This brief records a search among 10 crystals that contain yttrium for a longitudinal speed of sound of 3.42 km/s (tolerance 0.20 km/s). Each candidate is calculated in turn with UPET at the PET-OMAD-S level.

The table below lists the volume per atom of each candidate, taken from previous calculations.

| candidate | structure | volume per atom (Å³) |
|---|---|---|
| YCo2Si2 | I4/mmm | 14.191 |
| YAuPb | half-Heusler | 25.487 |
| YAl2InN4 | C2/m | 10.801 |
| YInPd2 | Heusler | 18.695 |
| NaLi2Y3S6 | C2/m | 20.503 |
| LiYInP2 | Pmmm | 18.608 |
| YSc4In2N7 | R3m | 11.977 |
| Y2AlGa3N6 | Cm | 13.037 |
| SrYPb6 | Fm-3m | 28.915 |
| YRu3B2 | P6/mmm | 12.835 |

The selection is guided by a trend seen in earlier results for crystals that contain yttrium: those with a larger volume per atom tend to have a lower longitudinal speed of sound.

1. YSc4In2N7 is calculated first. Its longitudinal speed of sound is 7.57 km/s.
2. The value lies above the target. Moving to a larger volume per atom, the next choice is YAuPb (volume per atom: 25.487 Å³), with the result 3.34 km/s.

Since the value is sufficiently close to the target of 3.42 km/s, this is the crystal that was being looked for. The search required two runs.